# Selecting from crystals that contain boron by transverse speed of sound

Which of 14 crystals that contain boron has a transverse speed of sound of 2.607 km/s, within 0.100 km/s? We calculated the transverse speed of sound with PET-MAD-S 1.6 in UPET 0.3.1, one candidate at a time. Earlier calculations provide the mean nearest-neighbour distance for all candidates. The table lists them.

| candidate | mean nearest-neighbour distance (Å) |
|---|---|
| InB3Sb4 (P-43m) | 2.39 |
| InB5N6 (P31m) | 1.62 |
| Mg6Al3BS12 (Pm) | 2.23 |
| LuYB4C4 (P4/m) | 1.74 |
| In2BAsN2 (Imm2) | 1.86 |
| Al2GaBN4 (I-42m) | 1.72 |
| SrB6 (Pm-3m) | 1.90 |
| AlIn4BAs5P (Cm) | 2.41 |
| HfVB2 (Pmc2_1) | 2.08 |
| AlBSbP (P3m1) | 2.16 |
| GaB3P4 (Cm) | 2.01 |
| GaIn2B3Sb6 (P3m1) | 2.43 |
| GaBP2 (P-4m2) | 2.11 |
| WMoSiB (P3m1) | 2.33 |

The choice of candidates followed a trend from earlier results for crystals that contain boron. In these, the transverse speed of sound mostly falls as the mean nearest-neighbour distance rises.

The first calculation, for WMoSiB, gives 3.686 km/s. The result exceeds the target. GaIn2B3Sb6, with its larger mean nearest-neighbour distance of 2.43 Å, gives 2.267 km/s. A straight line through the last two results points to a mean nearest-neighbour distance near 2.41 Å. The nearest candidate left is AlIn4BAs5P (2.41 Å), and it gives 2.517 km/s. The result lies within the tolerance. This crystal is the one sought for a target of 2.607 km/s, found after three runs.